Pressure as a handle on the volume per atom of SrSiO3 (cubic perovskite)

We look for the pressure that gives SrSiO3 (cubic perovskite) a volume per atom of 9.22 Å³, within 0.03 Å³, using AFQMC calculations in the unnamed code. Runs can only be set up at the following settings: 0, 5, 10 and 15 GPa.

The first run, at 0 GPa, gives 9.78 Å³. So far the result is too high, and it is known that pressure lowers the volume per atom. The search therefore continues with 5 GPa and obtains 9.56 Å³.

A straight line through the last two runs reaches the target at about 12.7 GPa. The nearest available setting is 15 GPa, which gives 9.22 Å³. So the answer is 15 GPa, where the value is 9.22 Å³. It took three runs to reach 9.22 Å³.